### Tuning the band gap of AlP (zinc blende) through the shear strain between [001] and [110]

To find the shear strain between [001] and [110] at which AlP (zinc blende) attains a band gap of 1.358 eV, within 0.008 eV, we performed a series of PBEsol calculations with GPAW 26.7.0. Since runs are possible only at 0, +0.75, +1.5 and +2.25 %, the answer is restricted to these values.

The first calculation, at 0 %, gives 1.453 eV.

With the first run at the edge of the range giving too high a value, the search could continue in one direction only, and the run at +0.75 % then gave 1.419 eV.

The straight line defined by the last two results crosses the target at approximately +2.10 %, so the next run was made at +2.25 %, the nearest available setting. It yields 1.343 eV.

Since the target falls between the values obtained at +0.75 % and +2.25 %, we chose +1.5 %, which lies between them, and obtained 1.383 eV.

Between the neighbouring settings +1.5 % and +2.25 % the result passes the target of 1.358 eV, yet neither setting gives a value within the tolerance, so the search concluded without a match. The nearer result belongs to +2.25 % (1.343 eV), and interpolating linearly suggests the target would be met at about +1.97 %.

The table below lists all of the runs described above in the order in which they were performed.

| strain (%) | band gap (eV) |
|---|---|
| 0 | 1.453 |
| 0.75 | 1.419 |
| 2.25 | 1.343 |
| 1.5 | 1.383 |